Using CP2K 2026.2 with rev-vdW-DF2, candidates among 12 crystals of space group Cmmm that contain oxygen are calculated one by one until one has a density of 6.38 g/cm³, within 0.10 g/cm³. For each candidate the table gives the mean atomic mass, which is known beforehand.

| candidate | mean atomic mass (u) |
|---|---|
| ZrSiO4 | 30.55 |
| Si3GeO8 | 23.74 |
| HfSiO4 | 45.10 |
| ZrHfO4 | 55.62 |
| SnSiO4 | 35.13 |
| GeSn3O8 | 46.40 |
| GeSnO4 | 42.56 |
| SiGeO4 | 27.45 |
| RbNb2O5 | 43.91 |
| Hf3GeO8 | 61.34 |
| Ti3GeO8 | 28.69 |
| HfSnO4 | 60.20 |

Guide for the choice: in earlier results for crystals of space group Cmmm that contain oxygen, mean atomic mass and density mostly rise together.

First candidate: Ti3GeO8, with a density of 4.60 g/cm³.

The result lies below the target. The next candidate therefore has a higher mean atomic mass: HfSiO4, at 45.10 u, which gives 7.36 g/cm³.

The last two results, joined by a straight line, point to a mean atomic mass of about 39.27 u. Taking GeSnO4, at 42.56 u, gives 6.32 g/cm³.

It meets the target of 6.38 g/cm³. This is the crystal sought.